For ZnGa2S4 (I-42m), I searched for the thickness of a film with (101) faces that brings the mean nearest-neighbour distance to 2.2499 Å ± 0.0040 Å. All runs used PET-MAD-S 1.6 in UPET. The available settings are limited to 4.6, 9.3, 13.9 and 18.6 Å, and I have no runs at any other value.

I started at 18.6 Å and obtained 2.2602 Å. Because the first result was too high at the extreme setting, only one side of the range is left to search. I took 13.9 Å next and obtained 2.2471 Å. The result lies within the tolerance of the target, so no further runs are needed.